Calculations with PBE in VASP are used to establish the pressure that gives GeSb2Se4 (I-4m2) a lattice parameter c of 10.95 Å, to within 0.03 Å. The available settings are restricted to 0, 2, 4, 6 and 8 GPa.

Starting at 8 GPa, the calculation yields 10.83 Å. So far the value is too low. It is known that pressure usually shortens the lattice parameters, and the search is therefore moved to 6 GPa, where 10.93 Å results. The target of 10.95 Å is thus reached within the tolerance, and the search ends here.